### The share of Sn replaced by Ti at which SnO2 (I4_1/amd) reaches the lattice parameter a I was after

My question here is simple: what share of Sn replaced by Ti brings the lattice parameter a of SnO2 (I4_1/amd) to 3.8182 Å, give or take 0.0100 Å? To find out, I ran MACE-MPA-0 calculations in MACE 0.3.16. Only the following settings could be computed: 0, 25, 50, 75 and 100 %.

I started at 50 % and got 3.9003 Å.

Since the value is too high and one run cannot show the direction, I added a run at 100 %. It gives 3.8230 Å.

This is within the tolerance, so the search is over.